**Using the share of In replaced by V to reach a target volume per atom for In2O3 (R-3c)**

Using MACE-MPA-0 in MACE 0.3.16, we will search for the share of In replaced by V at which the volume per atom of In2O3 (R-3c) comes to 13.29 Å³, allowing a deviation of 0.10 Å³. In this tutorial, the only settings we can run are 0, 25, 50, 75 and 100 %.

At 50 %, the first run comes out at 11.74 Å³.

Too low so far. One run is not enough to tell the direction, so the next calculation is at 75 %, giving 11.22 Å³.

Wrong direction this time, so we go to the other side, to 0 %. The result is 13.24 Å³.

We are now within the tolerance, which ends the search after three runs.